Calculations with PBE0 in VASP were performed for one candidate at a time, to identify which of 9 crystals that contain silicon has a band gap of 2.728 eV within 0.200 eV. The calculations used crystal structures that had been relaxed with r2SCAN. Each candidate is listed below with its mean atomic mass, which was available before the search.

```
candidate,structure,mean atomic mass (u)
MgSiO3,C2/c,20.08
Hf2SiGeO8,Cmmm,48.81
Ca6SiSnO2,P4/mmm,41.93
Si2GeSnO8,Immm,31.29
Hf2TiSiO8,Pm,46.74
CdSiSbAs,I2_12_12_1,84.29
TiSi3O8,C2/m,21.68
Mg2Si,antifluorite,25.56
TiSiO4,F-43m,23.32
```

The choice of candidates relied on earlier results for crystals that contain silicon, in which the band gap is mostly smaller where the mean atomic mass is higher. First, TiSiO4 was calculated. The result is 6.533 eV. Too high. Moving to a higher mean atomic mass, the next candidate is Hf2SiGeO8 (48.81 u), which yields 4.117 eV. The value lies above the target. CdSiSbAs, whose mean atomic mass is higher at 84.29 u, was calculated next and gives 1.391 eV. The search ended without a match. From the results obtained and the selection rule, the target crystal is expected to have a mean atomic mass between 48.81 u and 84.29 u, but none of the untried candidates falls in this interval. The closest value was obtained for CdSiSbAs, at 1.391 eV.